This search looks for the biaxial strain in the (001) plane that gives Ga3AlAs4 (Pm) a density of 4.76 g/cm³ ± 0.01 g/cm³. The runs are made with PBEsol in GPAW. The available settings are limited to -2, -1, 0, +1 and +2 %.

The first run is at +2 % and gives 4.69 g/cm³. So far the value is too low. It is known that stretching a crystal usually lowers its density. This points to +1 % as the next setting. The result is 4.76 g/cm³. This matches the target of 4.76 g/cm³ within the tolerance. The search stops here.